To locate the biaxial strain in the (10-10) plane giving a mean nearest-neighbour distance of 2.547 Å (within 0.002 Å) for Al3Sb2As (P3m1), a series of PET-OMAD-S calculations was run in UPET 0.3.1. The grid of settings comprised -3, -2, -1 and 0 % only.

Starting at −2 %, we obtained 2.536 Å.

The run so far had given a value that was too low. The next setting, −1 %, was taken on the side indicated because stretching a crystal usually moves its atoms apart. It yielded 2.548 Å.

The result met the target of 2.547 Å within the tolerance, so no further runs were made.